This search goes through 11 crystals of four elements until one reaches a mean nearest-neighbour distance of 2.112 Å within 0.020 Å. Calculations use revPBE in SIESTA, one candidate at a time.

The mean atomic mass is available for each candidate beforehand:

```
candidate	structure	mean atomic mass (u)
NiPt3Si2Ge2	Pm	105.67
BaCaTi2O6	Cmcm	36.91
Sr2HfTiN4	C2/m	57.20
Al8Cu2PtRu	C2	53.26
LaNiPtSi2	I4mm	89.77
Al2Ga2SnO8	C2/m	33.85
NiIrRuSi6	Imm2	57.83
ZrHfTi2N4	P4mm	52.68
CaTi2PbO6	Cmcm	43.90
Zr3HfTi4Si8	Pmm2	54.27
ScInCu2O4	P2/m	43.86
```

In earlier results for crystals of four elements, the mean nearest-neighbour distance is mostly larger where the mean atomic mass is higher. The search relies on this within these crystals.

Starting with NiIrRuSi6, we obtain a mean nearest-neighbour distance of 2.400 Å. Too high. The next candidate, Al2Ga2SnO8, has a lower mean atomic mass of 33.85 u and gives 1.910 Å. Joining the last two results by a straight line gives a mean atomic mass of about 43.74 u. ScInCu2O4, with 43.86 u, is nearest among those left and yields 1.951 Å. Below the target, so the search turns to a higher mean atomic mass. Sr2HfTiN4, at 57.20 u, yields 2.306 Å. A straight line through the two latest results suggests a mean atomic mass of about 49.91 u. The next run is for ZrHfTi2N4, at 52.68 u, and gives 2.129 Å. This is the crystal the search was looking for.